### Matching a required maximum zone-centre phonon frequency without LO shift within crystals that contain selenium

Which of 10 crystals that contain selenium has a maximum zone-centre phonon frequency without LO shift of 290 cm⁻¹, to within 7 cm⁻¹? Each candidate is calculated in turn with PBE in the unnamed plane-wave code. The volume per atom of each candidate, known from earlier calculations, is listed below.

| candidate | volume per atom (Å³) |
|---|---|
| RbCd2AsSe (I-4m2) | 35.018 |
| HgPb2Te2Se (P-3m1) | 31.456 |
| CdCu3SeS3 (Amm2) | 20.214 |
| ZnSn2Te2Se (P3m1) | 30.743 |
| Zn2TeSe (P-4m2) | 26.460 |
| Ge2SeS (R-3m) | 21.351 |
| CuSeO4 (Cmcm) | 12.739 |
| Zn3Cd3TeSe3S2 (P31m) | 26.269 |
| Pb4SeS3 (R-3m) | 27.818 |
| BaSe (rock salt) | 36.882 |

Earlier results for crystals that contain selenium show that those with a larger volume per atom mostly have a lower maximum zone-centre phonon frequency without LO shift, which guides the choice of candidate.

The first calculation, for BaSe, gives a maximum zone-centre phonon frequency without LO shift of 99 cm⁻¹.

Since this lies below the target, the next candidate is HgPb2Te2Se, with a smaller volume per atom of 31.456 Å³. It gives 120 cm⁻¹.

As the result is too low, the search moves to a smaller volume per atom, choosing Zn3Cd3TeSe3S2 (26.269 Å³). This gives 277 cm⁻¹.

This is too low, so a crystal with a smaller volume per atom is tried next: Ge2SeS, whose volume per atom is 21.351 Å³. It gives 191 cm⁻¹.

For Ge2SeS the result moves away from the target, which shows that the volume per atom does not decide everything. As the result is too low, the search moves to a smaller volume per atom, choosing CdCu3SeS3 (20.214 Å³). This gives 291 cm⁻¹.

This is the crystal that matches 290 cm⁻¹, so the search finishes here.